**Finding the biaxial strain in the (001) plane that gives ScAl2InN4 (I-4) the band gap I want**

The question is at which biaxial strain in the (001) plane the band gap of ScAl2InN4 (I-4) reaches 3.228 eV, within 0.004 eV, and LAK calculations in VASP are used to find it. The crystal structures were relaxed beforehand with PBE. The choice is restricted to -1, 0, +1 and +2 %, since those are the only settings at which runs can be made.

The search begins at 0 %, which gives 3.220 eV. The result lies below the target, and a second run at +1 % is needed to see which way the value moves. It comes out at 3.170 eV.

Since the value moved away from the target, -1 % on the opposite side comes next and gives 3.229 eV. That meets the target within the tolerance, so we can stop here. For exactly 3.228 eV, the interpolation between runs points to roughly -0.89 %.